### Finding a crystal with a target minimum direct gap among crystals that contain gallium

Using VASP 6.6.1 at the PBEsol level, I search 12 crystals that contain gallium for a minimum direct gap of 1.396 eV, with a tolerance of 0.100 eV, calculating one candidate at a time. From earlier calculations, I have the following values of mean nearest-neighbour distance for the candidates.

```
candidate    structure  mean nearest-neighbour distance (Å)
ZrGa2PbO6          R32                               2.0206
Al3GaSb4            Cc                               2.6600
Al2GaIn2As5       Imm2                               2.4900
Y6ScGaN8          C2/m                               2.3365
AlGaIn2O6        P-6m2                               1.9639
AlGa3Ag4S8          C2                               2.3328
Ga5InP6           Pmm2                               2.3675
ScGaO3             R3c                               1.9601
AlGa6As5P2         R3m                               2.4095
GaPO4           P3_121                               1.5885
GaAlSb2         Pmc2_1                               2.6505
MgGa4CdO8        F-43m                               2.0094
```

In earlier results for crystals that contain gallium, candidates with a larger mean nearest-neighbour distance mostly showed a smaller minimum direct gap. I choose the next candidate accordingly.

The first candidate is ScGaO3, for which I obtain 3.931 eV. The result exceeds the target. I therefore choose Al2GaIn2As5, whose mean nearest-neighbour distance is larger at 2.4900 Å, and obtain 0.513 eV. The last two results, joined by a straight line, place the target at a mean nearest-neighbour distance of roughly 2.3531 Å. I take Ga5InP6, whose mean nearest-neighbour distance of 2.3675 Å is closest, and obtain 1.373 eV. I therefore take this crystal as the one I was looking for, since its result meets the target within the tolerance. In total I made three runs.